**Target mean nearest-neighbour distance of Na3ICl2 (P-3m1): scan in biaxial strain in the (0001) plane**

For Na3ICl2 (P-3m1), the biaxial strain in the (0001) plane is varied until the mean nearest-neighbour distance is within 0.0020 Å of 2.9495 Å. All runs use PBE in VASP. The permitted settings are 0, +0.8, +1.6 and +2.4 %. No other values can be requested.

A first calculation at +0.8 % gives 2.9596 Å. 0 % is chosen next. The value so far is too high, and stretching a crystal usually moves its atoms apart. The run with 0 % gives 2.9494 Å. This value meets the target within the tolerance, and the search is finished after two runs.